Problem: find the biaxial strain in the (0001) plane at which the volume per atom of ZrReS4 (P-6m2) reaches 19.567 Å³ within 0.040 Å³. The volume per atom is calculated with PBE+D3(BJ) in the unnamed plane-wave code. Only the settings -1, -0.5, 0, +0.5 and +1 % can be computed.

At 0 % the calculation yields 19.378 Å³. The setting +1 % is chosen next, since the value so far is too low and stretching a crystal usually gives it more volume. The calculation at +1 % gives 19.729 Å³. Assuming a straight line through the last two results, the target lies near +0.54 %. The run is made at the closest available setting, +0.5 %, and gives 19.555 Å³. With this result the target of 19.567 Å³ is reached within the tolerance, and the search stops.

The table gives every run in order of execution.

```
strain (%)  volume per atom (Å³)
0                         19.378
1                         19.729
0.5                       19.555
```